Our aim was to tune the pressure until the band gap of NaBiO3 (R-3) came within 0.008 eV of 1.211 eV. All runs were done in FLEUR with PBEsol. The geometries were relaxed first, using PBE, and then kept fixed for these calculations. The calculations could be done at 0, 1.5, 3, 4.5 and 6 GPa only.

The run at 0 GPa comes out at 1.089 eV. The value from the first run, at the extreme setting, was too low. With only one direction left to go, we moved on to 1.5 GPa. This run gave 1.135 eV.

From a straight line through the last two runs we expect the target at about 4.0 GPa. The nearest setting is 4.5 GPa, giving 1.213 eV. This meets the target of 1.211 eV within the tolerance, which ends the search.